Determination of the biaxial strain in the (0001) plane at which Mn2SbAsO6 (R3m) attains a specified strain normal to the plane

This entry documents a search for the biaxial strain in the (0001) plane at which Mn2SbAsO6 (R3m) attains a strain normal to the plane of -2.087 % (tolerance 0.200 %), using PBE in VASP 6.6.1. Results exist for the settings -3, -1.5, +1.5 and +3 % only. Intermediate settings were not computed.

A first calculation at -1.5 % gives 1.135 %. As a crystal that is stretched in a plane usually gets thinner across it, and the value obtained so far was too high, the search continued with +3 %. The result was -2.102 %. As the result falls within the tolerance, the search is complete. For reference, interpolation between the runs gives about +2.98 % for exactly -2.087 %.